In this search, the setting that changes is the biaxial strain in the (001) plane, and the goal is a mean nearest-neighbour distance of 2.602 Å for TiCr2Ge6 (C222), within 0.001 Å. All runs use PET-OMat-S in UPET. It helps to keep in mind that the calculations cover just -4.5, -3, -1.5 and 0 %, and nothing beyond these settings.

At 0 %, the starting point, the result is 2.579 Å. The first run already used a setting at one end of the available range, and its result came out too low. That leaves only settings on one side to try, so the next run uses -3 %. It gives 2.599 Å. The last step went the right way but not far enough, so the next run is at -4.5 %, further on. It gives 2.602 Å. The target of 2.602 Å has now been reached closely enough, and the search finishes after three runs.